At which biaxial strain in the (010) plane does the density of NiPdSi2 (Pmn2_1) come to 6.783 g/cm³, within 0.009 g/cm³? This is answered with calculations using PET-MAD-S 1.6 in UPET 0.3.1. At settings other than -1, 0, +1 and +2 %, no runs could be done.

At 0 %, the first calculation gives 6.838 g/cm³. Up to this point the value was too high. It is known that stretching a crystal usually lowers its density, so the search moved to +1 % and obtained 6.778 g/cm³. This is within the tolerance, so the search ended after two runs.